# Finding the pressure at which In4SbAsP2 (P-4m2) reaches a given volume per atom

The task is to determine at which pressure the volume per atom of In4SbAsP2 (P-4m2) comes to 28.285 Å³ within 0.200 Å³. Each run is a PBE calculation in GPAW. Only the settings 0, 2, 4, 6 and 8 GPa are open to calculation, so the search proceeds over this list alone.

Our first run is made at 0 GPa, and it gives 29.349 Å³. So far the value is too high. Since pressure lowers the volume per atom, the next setting should lie on the side that corrects this, and we therefore try 4 GPa, which gives 27.429 Å³. If the last two results are joined by a straight line, the target falls at about 2.2 GPa. We calculate at 2 GPa, the available setting nearest to it, and get 28.310 Å³. That is close enough to 28.285 Å³ to meet the tolerance, and the search is therefore finished.